# On the choice of biaxial strain in the (0001) plane for a specified density in LaZn5 (P6/mmm)

For LaZn5 (P6/mmm), the biaxial strain in the (0001) plane is sought at which the density equals 7.54 g/cm³ within a tolerance of 0.02 g/cm³. The calculations use PBEsol in GPAW. At settings other than -2.4, -1.6, -0.8 and 0 %, no runs could be done.

A first run is made at 0 %. It gives 7.43 g/cm³. It is known that stretching a crystal usually lowers its density. With the current value too low, the search therefore moves to −1.6 %, where the result is 7.59 g/cm³. By a linear estimate based on the last two runs, the target lies at about −1.10 %. The next run is therefore at −0.8 %, with the result 7.51 g/cm³. No available setting meets the tolerance. The target of 7.54 g/cm³ lies between the results for the neighbouring settings −1.6 % and −0.8 %, of which −0.8 % comes closer, at 7.51 g/cm³. A straight line through the two results reaches the target near −1.10 %.